The question here is at which biaxial strain in the (100) plane the volume per atom of Fe5CoB6 (Amm2) reaches 7.98 Å³, within 0.02 Å³. I answered it with PET-OMat-S calculations in UPET. The calculations can only be done at 0, +1.2, +2.4 and +3.6 %.

The search begins at 0 %. Here the result is 7.94 Å³. So far the result is too low. Since stretching a crystal usually gives it more volume, the next setting should be +2.4 %. The run with +2.4 % gives 8.15 Å³.

The runs at 0 % and +2.4 % enclose the target. The setting +1.2 % lies between them. There the result is 8.04 Å³. Between 0 % and +1.2 % there is no further setting. The target of 7.98 Å³ lies between their two results. Still, both are outside the tolerance. Of the two, 0 % comes closest with 7.94 Å³. A linear estimate gives about +0.5 % for the target.